## Matching a desired longitudinal speed of sound across crystals that contain gold

The aim is to identify one of 9 crystals that contain gold with a longitudinal speed of sound of 3.64 km/s, accurate to 0.04 km/s, and MACE-MPA-0 calculations in MACE are carried out candidate by candidate.

As a starting point, the volume per atom of every candidate is available from earlier calculations, and these values are given in the following table.

```
candidate,volume per atom (Å³)
LuAu (CsCl type),22.0
LaInAu (P-62m),26.0
NiAu3 (Cu3Au type),16.3
AuPd2Sn (P4/mmm),17.6
NaAuO (Cmme),19.3
Cs2InAuI6 (P4/mmm),43.9
Cs2AlAuI6 (P4/mmm),41.6
Cu2AgAuSn2 (I4mm),18.9
Cs2GaAuI6 (P4/mmm),41.6
```

Earlier results for crystals that contain gold show that those with a larger volume per atom mostly have a lower longitudinal speed of sound, and this trend guided the choice of candidates. Beginning with Cs2InAuI6, one obtains a longitudinal speed of sound of 2.36 km/s. The value lies below the target, which points to a candidate whose volume per atom is smaller. For AuPd2Sn, with 17.6 Å³, the result is 3.65 km/s. This value matches the target of 3.64 km/s within the tolerance, so this crystal is the one sought.